The biaxial strain in the (110) plane is sought at which K2La2Ti3O10 (I4/mmm) has a mean nearest-neighbour distance of 2.0862 Å (tolerance 0.0004 Å). Runs are done with MACE-MPA-0 in MACE. No settings other than -0.8, 0, +0.8 and +1.6 % can be run.

The initial calculation is made at 0 % and returns 2.0831 Å.

The result so far is too low, and stretching a crystal usually moves its atoms apart. On that basis the search continues with +1.6 %, which returns 2.0861 Å. The search ends here, since the result is close enough to the target. Total: two runs.